Finding a crystal with a given bulk modulus among crystals of three elements

We have 11 crystals of three elements. We look for one with a bulk modulus of 121.24 GPa, within 7.00 GPa. Each candidate is calculated separately with PET-OMAD-S, using UPET.

The table lists the mean nearest-neighbour distance for each candidate. These values come from earlier calculations.

```
candidate              mean nearest-neighbour distance (Å)
AlCuAg (half-Heusler)                                2.526
HfV3Si4 (Pmm2)                                       2.517
LuAuSn (half-Heusler)                                2.845
Zr4P3N (Pm-3m)                                       2.546
GePbSe2 (P4/mmm)                                     2.937
Nb4CN4 (I4/m)                                        2.109
VWC (I-4m2)                                          2.004
CaCd2P2 (P-3m1)                                      2.668
K2HCl (P4/mmm)                                       3.032
GaInSe3 (P6_3/mmc)                                   2.586
CaRh2Si2 (I4/mmm)                                    2.520
```

To choose, we look at earlier results for crystals of three elements. There, a lower bulk modulus mostly goes with a larger mean nearest-neighbour distance.

1. First we calculate AlCuAg. This gives 94.22 GPa.
2. The value is below the target. The next candidate should have a smaller mean nearest-neighbour distance. We take CaRh2Si2, whose mean nearest-neighbour distance is 2.520 Å. The result is 124.60 GPa.

This crystal meets the target of 121.24 GPa. We stop after two runs.